Finding the volume per atom that gives P (bcc) the pressure I want

The question is at which volume per atom the pressure of P (bcc) reaches −9.0 GPa, within 0.9 GPa, and RPBE calculations in the unnamed plane-wave code are used to find it. Only 13.269, 13.846, 15, 15.577 and 16.154 Å³ are available as settings for the runs.

At 13.846 Å³, the first result is 4.1 GPa. At this point the result is too high. We know that a smaller volume means a higher pressure, so the search moves to 15 Å³, and that run gives −3.3 GPa. From a straight line through the last two runs, the target should be met at around 15.89 Å³. The closest setting is 16.154 Å³, and it gives −8.4 GPa. That is within the tolerance of the target, so the search stops here.